# Finding the biaxial strain in the (11-20) plane that gives AlIn2P3 (P3m1) a chosen mean nearest-neighbour distance

This section searches for the biaxial strain in the (11-20) plane that brings the mean nearest-neighbour distance of AlIn2P3 (P3m1) to 2.489 Å, to within 0.002 Å, using GFN1-xTB calculations in tblite. Runs are possible at -1, 0, +1 and +2 %, and not at any setting in between.

The search starts at 0 %, with a result of 2.486 Å. It is known that stretching a crystal usually moves its atoms apart. As the value obtained so far is too low, the search moves to +2 %, and the result there is 2.502 Å. With the target between the results at 0 % and +2 %, the next setting is +1 %, inside that range. The result is 2.494 Å. No setting reaches the target of 2.489 Å. The neighbouring settings 0 % and +1 % give results on either side of it, but neither lies within the tolerance. The closer of the two is 0 %, with 2.486 Å. A straight line between the two results crosses the target at about +0.4 %.